Task: among 13 crystals that contain gold, find one with a maximum zone-centre phonon frequency without LO shift of 98.4 cm⁻¹ ± 5.0 cm⁻¹. Candidates are calculated one by one with PET-OMAD-S in UPET 0.3.1. Already available for all candidates is the mean atomic mass:

| candidate | structure | mean atomic mass (u) |
|---|---|---|
| GaAu2Si2B | P-6m2 | 88.4 |
| K2AuSb | Cmcm | 99.2 |
| TiInAu | half-Heusler | 119.9 |
| BaAuSb | P6_3/mmc | 152.0 |
| In2Au3Sb | C2/m | 157.1 |
| InAu2Bi3 | P4/mmm | 189.3 |
| K2AuBi | Cmcm | 121.0 |
| In7Au4Sb | Amm2 | 142.8 |
| AuIrGe2 | Pmn2_1 | 133.6 |
| Cu3Au4PdSn4 | C2/m | 130.0 |
| LiAu2Sb2 | I4/mmm | 128.9 |
| Cu3Au3Sn5Bi | P3m1 | 132.0 |
| In2Ag2Au | Aea2 | 128.5 |

Earlier results for crystals that contain gold show that those with a higher mean atomic mass mostly have a lower maximum zone-centre phonon frequency without LO shift. This trend, which holds for crystals that contain gold, was used to guide the choice.

Starting with Cu3Au3Sn5Bi, a maximum zone-centre phonon frequency without LO shift of 219.8 cm⁻¹ is obtained. This is too high, so a crystal with a higher mean atomic mass is taken next: In2Au3Sb, with 157.1 u. It gives 136.8 cm⁻¹. To bring the value down, InAu2Bi3 is calculated (mean atomic mass 189.3 u, higher): 95.5 cm⁻¹. This result meets the target of 98.4 cm⁻¹, so the crystal sought has been found, after three runs.